## Finding the pressure that gave K5ICl4 (R-3m) a set minimum direct gap

Goal: a minimum direct gap of 5.05 eV (within 0.04 eV) for K5ICl4 (R-3m), to be reached by adjusting the pressure. All runs used HSE06 in VASP. Structures used here came from an earlier relaxation with PBEsol. The runs were limited to 0, 1, 2 and 4 GPa. No other settings were possible.

The series began at 2 GPa, with a result of 4.94 eV. Since the value was too low and one run gave no direction, the next run was placed at 0 GPa. Result: 4.72 eV. The change went away from the target. Reversed to 4 GPa, which gave 5.12 eV. The search ended without a match. The target, 5.05 eV, lay between the results for 2 GPa and 4 GPa, two neighbouring settings, yet both missed it by more than the tolerance. 4 GPa came closest at 5.12 eV. Linear interpolation put the target at roughly 3.2 GPa.

Runs, in the order made:

| pressure (GPa) | minimum direct gap (eV) |
|---|---|
| 2 | 4.94 |
| 0 | 4.72 |
| 4 | 5.12 |